### Which of the crystals of three elements has the wanted band gap?

Among 9 crystals of three elements, which one reaches a band gap of 1.72 eV within 0.20 eV? The band gap is calculated for a single candidate at a time, using mBJ in VASP. The calculations start from structures that had already been relaxed with r2SCAN. For every candidate we already know the mean atomic mass, given in the following table.

| candidate | structure | mean atomic mass (u) |
|---|---|---|
| Cu2PbO2 | C2/c | 73.3 |
| TlBiSe2 | I4/mcm | 142.8 |
| Sr3Sn2O7 | Cmcm | 51.0 |
| LaHO2 | P2_1/m | 43.0 |
| SnSiO4 | P2_1 | 35.1 |
| Ca2Cl2O | Cmmm | 33.4 |
| AgSbS2 | C2/c | 73.4 |
| NbVO5 | C2/m | 32.0 |
| Si3SnO8 | C2/m | 27.6 |

For crystals of three elements, earlier results suggest that the band gap is mostly smaller where the mean atomic mass is higher. We let this guide the search.

Our first choice is SnSiO4. Its band gap is 4.52 eV. Too high, so we move to a higher mean atomic mass and try AgSbS2 (73.4 u). Its result is 1.74 eV. Its value matches the target of 1.72 eV within the tolerance, so this is the crystal the search was meant to find.